Finding the biaxial strain in the (001) plane that gives GeSn3 (P-4m2) a chosen volume per atom

We look for the biaxial strain in the (001) plane that brings the volume per atom of GeSn3 (P-4m2) to 32.957 Å³, allowing a tolerance of 0.060 Å³. The calculations use PBE in the unnamed plane-wave code. Calculations are available only at -2.4, -1.6, -0.8 and 0 %, so the answer has to be one of these settings.

At 0 %, the starting point, the result is 33.385 Å³.

Because stretching a crystal usually gives it more volume and the current value is too high, the search moves to -1.6 %. The result there is 32.797 Å³.

Fitting a straight line to the last two runs puts the target at about -1.16 %. We take -0.8 %, as close as we can get, and find 33.091 Å³.

No available setting meets the tolerance. The neighbouring settings -1.6 % and -0.8 % bracket 32.957 Å³, yet both miss it. -0.8 % comes closest, with 33.091 Å³, and linear interpolation puts the target at roughly -1.16 %.